The aim is to find the biaxial strain in the (110) plane that brings the volume per atom of HfIn3N4 (Pm-3m) to 13.04 Å³ within 0.02 Å³. We calculate this with MACE-MPA-0 in MACE. We compute this quantity only at -0.8, 0, +0.8 and +1.6 %.

A first calculation at 0 % gives 12.91 Å³. The value so far is too low. Since stretching a crystal usually gives it more volume, the next run uses +0.8 %, which gives 13.03 Å³. This result lies within the tolerance, and the search ends.